We look for a crystal with an electron affinity of 2.5 eV, within 0.1 eV. There are 12 films with (11-20) faces to choose from. Each candidate is calculated on its own, with PBE in VASP. Here is the band gap for each candidate, taken from earlier calculations.

| candidate | crystal structure | film | band gap (eV) |
|---|---|---|---|
| Mg5Se2S3(11-20) | R3m | 6.2 Å | 2.865 |
| RbKGeF6(11-20) | P3m1 | 11.7 Å | 5.305 |
| GaInN2(11-20) | R3m | 8.5 Å | 0.582 |
| SrCd2Sb2(11-20) | P-3m1 | 4.8 Å | 1.295 |
| YbTlSeS(11-20) | R3m | 8.4 Å | 0.943 |
| SnPbTeS(11-20) | R3m | 11.0 Å | 0.517 |
| AlGaInN3(11-20) | P3m1 | 9.9 Å | 0.949 |
| Ga3B2SbAs4(11-20) | R3m | 3.9 Å | 1.294 |
| CuAgBr2(11-20) | P3m1 | 4.2 Å | 1.436 |
| Al2CuAgO4(11-20) | P-6m2 | 4.4 Å | 0.956 |
| AlInHgO4(11-20) | R3m | 6.7 Å | 1.142 |
| Al4BiSbAs2(11-20) | R3m | 4.3 Å | 1.623 |

Earlier results for films with (11-20) faces show a pattern. Those with a larger band gap mostly have a smaller electron affinity. This guides our choice. Candidate 1 is Mg5Se2S3(11-20). We get an electron affinity of 3.2 eV. The result is too high. Next comes a crystal with a larger band gap. We take RbKGeF6(11-20) (5.305 eV) and get 2.5 eV. So this crystal is the one we wanted. We stop.